We seek, among 15 crystals of three elements, one whose formation energy is -0.594 eV/atom within 0.100 eV/atom, calculating the formation energy of one candidate at a time with PBE+U in VASP.

Candidates and their known mean atomic mass:

| candidate | mean atomic mass (u) |
|---|---|
| Mn3SiO5 (C2/m) | 30 |
| V2Rh4O9 (Pbam) | 44 |
| V2Cu6O7 (P2_1/c) | 40 |
| Gd2Ir12Sb7 (P-6) | 165 |
| EuAl6Fe6 (Immm) | 50 |
| TaV2O6 (P4_2nm) | 42 |
| LiEuGe2 (Pnma) | 76 |
| Eu2Mn12Co5 (R-3m) | 66 |
| Eu2CoB10 (Pbam) | 36 |
| Gd2Ga2Ni3 (Pmma) | 90 |
| CrTl2F5 (Cmcm) | 69 |
| FeAgF3 (Pnma) | 44 |
| FeRh2O4 (I4_1/amd) | 47 |
| Eu3SiGe (Cmmm) | 111 |
| Fe4As2O9 (P2_1/c) | 34 |

For crystals of three elements, earlier results indicate that mean atomic mass and formation energy mostly rise together: a higher mean atomic mass usually means a higher formation energy. The next candidate is picked on this basis. First candidate: FeRh2O4, with a formation energy of -1.251 eV/atom. Since the last result is too low, the next candidate has a higher mean atomic mass: CrTl2F5, at 69 u, giving -2.580 eV/atom. Result for CrTl2F5: further from the target, against expectation from mean atomic mass. The search continues nonetheless. Since the last result is too low, the next candidate has a higher mean atomic mass: Gd2Ir12Sb7, at 165 u, giving -0.141 eV/atom. The result exceeds the target. Next: Eu3SiGe, whose mean atomic mass is lower (111 u). Result: -0.465 eV/atom. The last two results, joined by a straight line, place the target near a mean atomic mass of 90 u. Gd2Ga2Ni3, with 90 u, comes nearest and gives -0.511 eV/atom. The target is -0.594 eV/atom, and this crystal meets it. Total: five runs.